The aim here is to find, among 8 crystals of three elements, one with a density of 8.0 g/cm³ to within 0.2 g/cm³. Each candidate gets its own WC calculation in Quantum ESPRESSO, one after the other.

For guidance we have the mean atomic mass of all candidates, as follows:

```
candidate                  mean atomic mass (u)
Zn3CdSe4 (P3m1)                              78
ScPtSb (half-Heusler)                       121
VFeSb (half-Heusler)                         76
ZrNbN2 (P4/mmm)                              53
CoAuAs2 (P-3m1)                             101
Sc3GaO (Pm-3m)                               44
SrRuO3 (cubic perovskite)                    47
TiVSi (P4/nmm)                               42
```

Among crystals of three elements, a higher mean atomic mass has mostly gone with a higher density in earlier results, so that is our guide here.

First up is CoAuAs2, with a density of 10.2 g/cm³.

The result is above the target, so the next pick has a lower mean atomic mass. That is VFeSb, with 76 u, and it gives 8.1 g/cm³.

That matches the target of 8.0 g/cm³, so this crystal is our answer and the search is done.